Finding a crystal with a given work function among films that contain niobium

We are looking for a work function of 4.536 eV, within 0.030 eV, among 9 films that contain niobium. The work function is calculated for one crystal at a time, with PBE in VASP.

For each candidate, the mean nearest-neighbour distance is known from earlier calculations and is shown in the table.

| candidate | crystal structure | film | mean nearest-neighbour distance (Å) |
|---|---|---|---|
| Ta2NbC3(001) | I4/mmm | 20.2 Å | 2.1969 |
| TiNbRu2(110) | Heusler | 4.4 Å | 2.5568 |
| Nb3ZnNi(110) | I4mm | 9.3 Å | 2.6263 |
| ScNbSi2(010) | Pmc2_1 | 10.4 Å | 2.5318 |
| TiTaNbC3(010) | Imm2 | 4.4 Å | 2.1386 |
| TiNbO4(010) | Cmmm | 13.7 Å | 1.9607 |
| TaNbW3(110) | I4mm | 4.6 Å | 2.6200 |
| ZrNbN2(11-20) | P-6m2 | 9.2 Å | 2.1481 |
| NbSiAs(100) | P4/nmm | 7.0 Å | 2.5781 |

This trend holds for films that contain niobium in earlier results: a larger mean nearest-neighbour distance mostly comes with a larger work function. It helps us decide which candidate to try. The first candidate is NbSiAs(100). Its work function comes out as 4.441 eV. This is too low, so a crystal with a larger mean nearest-neighbour distance is chosen next: Nb3ZnNi(110), with a mean nearest-neighbour distance of 2.6263 Å. It gives 4.532 eV. The result is close enough, so the search can stop here with this crystal.